The minimum direct gap of Ta2O5 (Pmm2) is to be brought to 2.529 eV, within 0.020 eV, by choosing the biaxial strain in the (001) plane. Each run is a PBE calculation in VASP 6.6.1. Calculations can only be run at the following settings: -1, 0, +1 and +2 %.

Run 1 at -1 %: 2.718 eV.

The first run, at the outermost setting, gave a value that is too high. With that, the search can only move in one direction. Next comes 0 %, with a result of 2.662 eV.

A linear estimate from the last two runs puts the target near +2.4 %. We take the closest setting, +2 %, and obtain 2.494 eV.

With the target between the values at 0 % and +2 %, we take +1 % and find 2.587 eV.

No setting meets the tolerance. The neighbouring settings +1 % and +2 % give results either side of the target of 2.529 eV, but neither lies close enough. The nearer is +2 %, with 2.494 eV, and a straight line between the two results reaches 2.529 eV at about +1.6 %.